## Finding a crystal with a given effective electron mass among crystals of three elements

The target is an effective electron mass of 0.644 mₑ, within 0.030 mₑ. The candidates are 9 crystals of three elements. Each is calculated in turn with r2SCAN in the unnamed code. Earlier calculations give the band gap of each candidate. The table lists these values.

```
candidate         structure  band gap (eV)
Li2SO4               P2_1/c          6.929
Ti2SN2               Cmc2_1          1.571
Al2AsP                  R3m          1.737
CaCu2Te2              P-3m1          1.298
LaAlO3     cubic perovskite          4.018
GaInN2                P-3m1          0.795
MgZnSe2                R-3m          0.871
ZrSiO4               P2_1/c          3.106
Zr3HfO8                C222          4.575
```

Earlier results for crystals of three elements show a pattern. Those with a larger band gap mostly have a larger effective electron mass. This guides the choice.

CaCu2Te2 is calculated first. Its effective electron mass is 0.424 mₑ.

This is too low. So a crystal with a larger band gap comes next. That is Al2AsP, with a band gap of 1.737 eV. It gives 0.320 mₑ.

This result of Al2AsP runs against the guide. So the band gap is not the only thing that counts. We go on with the search. Since the result is too low, the next candidate has a larger band gap. LaAlO3, with 4.018 eV, gives 0.556 mₑ.

The linear estimate from the last two results is a band gap of about 4.869 eV. The closest remaining candidate is Zr3HfO8, with 4.575 eV. Its result is 0.656 mₑ.

That is the crystal we wanted. The search took four runs.